Goal: find the share of Mo replaced by Cr at which FeCoMo4B4 (P4/m) has a lattice parameter a of 5.5550 Å, within 0.0100 Å. We use PBE calculations in Quantum ESPRESSO 7.5. The data set covers 0, 25, 50, 75 and 100 % and no other settings.

At 75 %, the first run gives 5.4969 Å. This is below the target, and the direction is not yet known. The next run is at 25 % and gives 5.6468 Å. A linear estimate places the target at about 56 %. So the next run is at 50 %, which gives 5.5609 Å. The result is within the tolerance, so no further run is needed.